Which of 13 crystals that contain indium has a bulk modulus of 161 GPa, within 5 GPa? We calculate the bulk modulus for one candidate at a time, with r2SCAN in the unnamed plane-wave code. The volume per atom of every candidate is already known from earlier calculations. Here they are.

| candidate | structure | volume per atom (Å³) |
|---|---|---|
| AlGaInP3 | P3m1 | 22.123 |
| AlInAsP | P3m1 | 24.234 |
| Al3In3Sb2AsP3 | Pmm2 | 26.076 |
| In2Au | CdI2 type | 23.526 |
| AlGa2InO6 | R3 | 10.079 |
| In6Sb3AsP2 | P31m | 30.798 |
| Al2GaInSb4 | Pmm2 | 30.617 |
| InP | wurtzite | 25.759 |
| LiInTe2 | I-42d | 33.389 |
| Ba2InOsO6 | Fm-3m | 13.970 |
| LiIn3 | Cu3Au type | 22.952 |
| InCuSeS | Cc | 22.821 |
| Y4InCu3 | Im-3m | 22.581 |

A rule of thumb guides the next pick. In earlier results for crystals that contain indium, those with a larger volume per atom mostly have a lower bulk modulus. The search begins with InP. The calculation gives 68 GPa. To bring the value up, we need a smaller volume per atom. Ba2InOsO6 has 13.970 Å³ and gives 161 GPa. That matches the target of 161 GPa. The search ends here, after two runs.